The question is which pressure gives LiC (Immm) a mean nearest-neighbour distance of 1.708 Å, within 0.003 Å. It is answered by calculations with r2SCAN, carried out in VASP. Calculations are available only at the following settings: 0, 2, 4 and 8 GPa.

The search begins at 0 GPa, which gives 1.725 Å. Because pressure usually brings the atoms closer together, a value that is too high points the search towards 4 GPa, where the result is 1.692 Å. A linear estimate from the last two runs puts the target at about 2.1 GPa. The closest setting available is 2 GPa, and it gives 1.708 Å. As this falls within the tolerance, the search is complete.